Using r2SCAN in VASP, we look for the thickness of a film with (001) faces at which the surface energy of BaBr2 (Pnma) equals 0.237 J/m² to within 0.005 J/m². Only the settings 4.9, 9.9, 14.8 and 19.7 Å can be computed, and the search is restricted to these values.

We start at 19.7 Å and obtain 0.252 J/m². Because the first run already sat at the end of the range and came out too high, every remaining setting lies on one side of it. We therefore continued with 9.9 Å and obtained 0.235 J/m². This meets the target of 0.237 J/m² within the tolerance, so no further runs are needed.